## Finding the thickness of a film with (110) faces at which MgO (rock salt) reaches a target band gap

We look for the thickness of a film with (110) faces that brings the band gap of MgO (rock salt) to 2.13 eV (tolerance 0.01 eV), using PBE in GPAW. Runs are possible only at 6, 9, 12 and 15 Å.

At 9 Å, the first result is 2.04 eV. The result falls short of the target. With one run the direction is unknown, so the next run uses 12 Å, which gives 2.10 eV.

The direction is right, but the step is too short. At 15 Å, the value becomes 2.13 eV. That is within the tolerance. The search ends after three runs.